Finding the crystal among crystals that contain molybdenum with the wanted volume per atom

This search goes through 12 crystals that contain molybdenum looking for a volume per atom of 20.94 Å³, within 0.10 Å³. We run PBE+D3(BJ) in VASP on one candidate at a time.

Below is the mean atomic mass for every candidate, known before the search starts.

| candidate | mean atomic mass (u) |
|---|---|
| WMo3Te2Se6 (Pm) | 100 |
| VWMo2Te8 (Pm) | 121 |
| ZrMoS4 (R3m) | 53 |
| TaMoN2Cl2 (P-6m2) | 63 |
| TaMo3Te3S5 (Pm) | 84 |
| HfMoS4 (P-6m2) | 67 |
| ZrMoPBr (Pmm2) | 75 |
| W2Mo2Se3S5 (Cm) | 80 |
| Mo4TeSe2S5 (Pm) | 69 |
| WMoSe4 (C2/m) | 99 |
| NbW2MoSe8 (Imm2) | 99 |
| Mo3Se5S (Cm) | 79 |

Earlier results for crystals that contain molybdenum show that those with a higher mean atomic mass mostly have a larger volume per atom. We use this to guide the choice. Our first calculation, for ZrMoPBr, gives 18.49 Å³. That is too low, so we moved to a crystal with a higher mean atomic mass: WMoSe4, at 99 u. It gives 19.81 Å³. Drawing a straight line through the two latest results, the target should sit at a mean atomic mass of roughly 120 u. Among those left, VWMo2Te8 is nearest at 121 u. Its result is 23.86 Å³. A linear estimate from the last two results points to a mean atomic mass near 105 u. The nearest remaining candidate is WMo3Te2Se6 (100 u), which gives 20.94 Å³. That matches the target of 20.94 Å³, so this crystal is our answer and the search is done.